Among 13 crystals that contain tin, find one with a mean nearest-neighbour distance of 2.62 Å to within 0.03 Å. Each candidate needs its own PBEsol calculation in VASP.

We start from the mean atomic mass, which is known for all candidates:

| candidate | structure | mean atomic mass (u) |
|---|---|---|
| Sn2Sb2Te3Se2 | Cm | 114 |
| LiAg2Sn | Heusler | 85 |
| MnNiRhSn | F-43m | 84 |
| Ba4HfTi2SnO12 | Amm2 | 57 |
| GeSnSe4 | I-4 | 85 |
| ZnGa2SnN4 | Pm | 47 |
| Si5Sn | P2/m | 43 |
| Rb2Sn2BrCl5 | Cmmm | 67 |
| CoNi4AgSn2 | R3m | 80 |
| PtSnO4 | P2/m | 63 |
| Si4Ge2SnC3 | R3m | 41 |
| SiGe4Sn | P3m1 | 73 |
| TiSnS4 | I-4 | 49 |

Among crystals that contain tin, a higher mean atomic mass mostly goes with a larger mean nearest-neighbour distance. We use this to choose the next candidate. The first candidate is Si4Ge2SnC3. Its mean nearest-neighbour distance comes out at 2.01 Å. That is too low. So we pick a crystal with a higher mean atomic mass: CoNi4AgSn2, whose mean atomic mass is 80 u. It gives 2.51 Å. This is below the target. Next comes LiAg2Sn, whose mean atomic mass is higher: 85 u. It gives 2.84 Å. The last two results, joined by a straight line, point to a mean atomic mass of roughly 82 u. Next: MnNiRhSn (84 u), result 2.64 Å. The search ends here. This crystal is the one.